Selecting among crystals of space group P6_3/mmc by band gap

The search asks which of 11 crystals of space group P6_3/mmc has a band gap of 0.771 eV, within 0.020 eV. The band gap is calculated with r2SCAN+rVV10+SOC in the unnamed plane-wave code, one candidate at a time. For each candidate, the mean nearest-neighbour distance is already available from earlier calculations and is collected in the table that follows.

| candidate | mean nearest-neighbour distance (Å) |
|---|---|
| WO2 | 2.03 |
| WSe2 | 2.53 |
| InSe | 2.64 |
| WTe2 | 2.72 |
| MoSe2 | 2.53 |
| ScInS2 | 2.72 |
| MoS2 | 2.40 |
| MoTe2 | 2.72 |
| WS2 | 2.41 |
| InTe | 2.81 |
| InS | 2.52 |

Among crystals of space group P6_3/mmc, earlier results indicate that a larger mean nearest-neighbour distance mostly goes with a smaller band gap, so the search was steered by the mean nearest-neighbour distance of each candidate. For WO2, the first crystal tried, the result is 1.182 eV. Since the value lies above the target, the search moves to a larger mean nearest-neighbour distance and takes MoS2 (2.40 Å), which yields 1.006 eV. The result is too high. A crystal with a larger mean nearest-neighbour distance is chosen next, namely InSe, with 2.64 Å, and the calculation gives 0.835 eV. To bring the value down, the search turns to WTe2, which has a larger mean nearest-neighbour distance of 2.72 Å. Its result is 0.776 eV. That result matches the target of 0.771 eV, so this crystal is the one that was sought.